Finding the biaxial strain in the (001) plane at which ZrCoMoSi2 (I-4m2) reaches a given maximum atomic spin moment

I looked for the biaxial strain in the (001) plane at which the maximum atomic spin moment of ZrCoMoSi2 (I-4m2) comes to 0.682 μB, within 0.005 μB, using PBEsol in GPAW. We can only run the calculations at -0.5, 0, +0.5 and +1 %.

I started at 0 %, which gives 0.753 μB. That is too high, and one run does not show which way to go, so the second run is at +0.5 %. It gives 0.717 μB. A linear estimate through the last two runs gives about +0.99 %. +1 % is the nearest setting there, with 0.682 μB. This meets the target of 0.682 μB within the tolerance, and the search stops after three runs.

For reference, the full list of runs, oldest first:

```
strain (%)  max. spin moment of an atom (μB)
0                                      0.753
0.5                                    0.717
1                                      0.682
```